Finding a target change in volume per atom in point defects in crystals that contain niobium

Which of 13 point defects in crystals that contain niobium has a change in volume per atom of −0.4 %, within 0.1 %? We calculate the change in volume per atom one candidate at a time with PBE+D3(BJ) in the unnamed plane-wave code.

Earlier calculations provide the following values of distance to the site's neighbours for the candidates.

```
candidate   crystal structure                      defect  mean distance to neighbours (Å)
Nb2WMoS8                 Pmm2  Se-doped, cell of 24 atoms                            2.561
NbSbS4                  P-6m2   W-doped, cell of 24 atoms                            2.444
NbW2MoS8                 Pmm2  Br-doped, cell of 48 atoms                            2.584
NbWTeSe3                 P3m1  Bi-doped, cell of 24 atoms                            2.967
NbMo3Se8                P-6m2  Ta-doped, cell of 48 atoms                            2.569
NbWMo2S8                   Cm  Bi-doped, cell of 24 atoms                            2.938
NbVW2S8                  Pmm2   P-doped, cell of 24 atoms                            2.427
NbMoS4                     Cm  Bi-doped, cell of 36 atoms                            2.953
HfNbS4                  P-3m1  Ta-doped, cell of 24 atoms                            2.483
NbWO4                   P-6m2  Al-doped, cell of 24 atoms                            1.965
NbWS4                   P-6m2   P-doped, cell of 24 atoms                            2.429
Nb2W2Se3S5               P3m1                     12.5% V                            2.431
NbSnSeS3                 P3m1  Ta-doped, cell of 24 atoms                            2.498
```

For point defects in crystals that contain niobium, those with a larger distance to the site's neighbours mostly have a larger change in volume per atom. We use this to choose the next candidate.

The first candidate is Br-doped NbW2MoS8. Its change in volume per atom comes out as 0.3 %.

The value is above the target. We move to a smaller distance to the site's neighbours and try W-doped NbSbS4 (2.444 Å), which gives −0.2 %.

Fitting a straight line to the last two results points to about 2.388 Å in distance to the site's neighbours. Among those left, P-doped NbVW2S8 is nearest with 2.427 Å. Its result is −0.7 %.

Since the result is too low, the next candidate has a larger distance to the site's neighbours: Nb2W2Se3S5 with 12.5% V, at 2.431 Å, giving −0.1 %.

This is too high, so we pick a crystal with a smaller distance to the site's neighbours: P-doped NbWS4, at 2.429 Å. It gives −0.4 %.

That is the crystal we were after. The search ends.